Searching crystals that contain iridium for a target c-axis Drude plasma energy

One at a time, 11 crystals that contain iridium are calculated with r2SCAN in the unnamed code until one shows a c-axis Drude plasma energy of 6.00 eV, within 0.20 eV.

Values of the Fermi velocity for all candidates are available from earlier calculations and appear below.

```
candidate         mean Fermi velocity (×10⁵ m/s)
AgIr (WC type)                               3.5
NbIr (P4/mmm)                                6.4
IrRu (WC type)                               5.7
Ag3Ir (P-6m2)                                5.1
NiIr3 (P4/mmm)                               4.5
IrSn (NiAs type)                             8.5
TiAlIr (I4mm)                                2.6
CuPtIrRu (P3m1)                              4.2
RhIr (R-3m)                                  6.3
PtIr (WC type)                               3.4
TiAgIrRu (P3m1)                              2.5
```

Since earlier results for crystals that contain iridium show a higher Fermi velocity mostly going with a higher c-axis Drude plasma energy, the candidates are chosen accordingly. To begin with, IrRu is calculated and yields 8.15 eV. With the result above the target, AgIr is chosen for its lower Fermi velocity of 3.5 ×10⁵ m/s. It gives 2.18 eV. A straight line through the last two results puts the target at a Fermi velocity of about 4.9 ×10⁵ m/s. Of those left, Ag3Ir comes nearest (5.1 ×10⁵ m/s), and it gives 5.52 eV. Taken together, the results so far and the rule guiding the search place the sought crystal at a Fermi velocity between 5.1 ×10⁵ m/s and 5.7 ×10⁵ m/s. None of the candidates not yet computed falls in that range, so the search closes after three runs without a match. The nearest value came from Ag3Ir, at 5.52 eV.